Aim: find the thickness of a film with (11-20) faces at which ScTe (NiAs type) has a work function of 3.413 eV, within 0.005 eV. Calculations with PBEsol in the unnamed plane-wave code. The calculations can be done at 6.1, 10.1, 14.1 and 18.2 Å and at no other settings.

First run at 6.1 Å: 3.341 eV.

The starting setting was the end of the available range, and its value was too low. The search can move in one direction only. Next: 14.1 Å, giving 3.413 eV.

That meets the target 3.413 eV within tolerance. Search stopped after two runs.